To find which of 14 crystals that contain niobium came to a formation energy of −1.36 eV/atom, within 0.04 eV/atom, candidates were calculated singly in GPAW with PBE+D3(BJ).

Below, the already known mean atomic mass is listed for every candidate.

```
candidate    structure  mean atomic mass (u)
Nb2Mo2TeSe7         Pm                    88
TaNb3Te8          P2/m                   123
NbCoS4           P-6m2                    47
NbMo3Se4S4          Pm                    69
KNbCl6            P2_1                    43
NbFeAs2Cl2       P-6m2                    62
NbMoSe4           Pmma                    84
NbWMoS6             Cm                    63
NbReTe2Se2        P3m1                   115
Nb2Se3S          P-3m1                    76
Nb2PdS3O3           Cm                    48
Nb2WMoS8            Cm                    60
NbMoSe4          P-6m2                    84
NbSbAs2Cl2        P3m1                    73
```

In earlier results for crystals that contain niobium, those with a higher mean atomic mass tended to have a higher formation energy. Candidates were chosen with this in mind.

The search began with Nb2WMoS8, which gave −1.09 eV/atom. The value lay above the target, so KNbCl6, with a lower mean atomic mass (43 u), followed. It gave −1.60 eV/atom. Drawing a straight line through the previous two results pointed to a mean atomic mass of about 51 u. Among those left, Nb2PdS3O3 (48 u) was closest. Its result was −1.38 eV/atom. As this crystal met the target of −1.36 eV/atom, it was taken as the result of the search.